## A crystal with a specified shear modulus from among crystals of space group Pm

Among 11 crystals of space group Pm, we searched for one with a shear modulus of 68 GPa, within 3 GPa, calculating one candidate at a time with the unnamed plane-wave code at the PBE level. The following table collects the mean nearest-neighbour distances of the candidates, which are known from earlier calculations.

| candidate | mean nearest-neighbour distance (Å) |
|---|---|
| Al2Ga2Sb3As | 2.5924 |
| ZrAsPS6 | 2.1547 |
| Mg2ZnCdSe4 | 2.5510 |
| ZnAl6SiN8 | 1.8461 |
| Mg2ZnCdS4 | 2.4247 |
| AlGaIn2O6 | 1.9730 |
| Ga4Sb2AsP | 2.4961 |
| Ni3PtGe4 | 2.3946 |
| Si7C | 2.1449 |
| Mg2ZnCdTe4 | 2.7557 |
| Ge3SnTe2Se2 | 2.7622 |

Since earlier results for crystals of space group Pm show that a larger mean nearest-neighbour distance mostly goes with a lower shear modulus, the candidates are chosen with this in mind.

A first calculation for Al2Ga2Sb3As gives 31 GPa. As the result is too low, Si7C was taken next because of its smaller mean nearest-neighbour distance, 2.1449 Å, and it gives 67 GPa. With this result, the search has found the crystal it was looking for, after two runs.